The question was at which pressure the lattice parameter c of CrReO6 (P4/mmm) came to 7.311 Å, within 0.006 Å. This was answered by PET-MAD-S 1.6 calculations in UPET 0.3.1. We could run the calculations at 0, 2.5, 5 and 10 GPa, and at no other settings.

The series began at 5 GPa, with a result of 7.286 Å. Result too low. Because pressure usually shortens the lattice parameters, the search moved to 2.5 GPa, which returned 7.314 Å. This result was close enough to the target of 7.311 Å, within the tolerance, and the search was finished.